Task: find the strain along [100] under uniaxial stress that brings the density of Mo2TeS3 (Imm2) to 5.719 g/cm³. The result may deviate by 0.005 g/cm³. We compute with PET-MAD-S 1.6+D3(BJ) in UPET 0.3.1. The available settings are -1.6, -0.8, 0, +0.8 and +1.6 %. No others can be used.

We start at −1.6 %. The result is 5.823 g/cm³. The value so far is too high. We know that stretching a crystal usually lowers its density. The next setting is therefore 0 %. It gives 5.767 g/cm³. A straight line through the last two runs reaches the target at about +1.37 %. The nearest available setting is +1.6 %. It gives 5.716 g/cm³. The target of 5.719 g/cm³ is met within the tolerance. The search stops here.

Each run described above appears once in the next table. The rows follow the order of the calculations.

<table>
<tr><th>strain (%)</th><th>density (g/cm³)</th></tr>
<tr><td>−1.6</td><td>5.823</td></tr>
<tr><td>0</td><td>5.767</td></tr>
<tr><td>1.6</td><td>5.716</td></tr>
</table>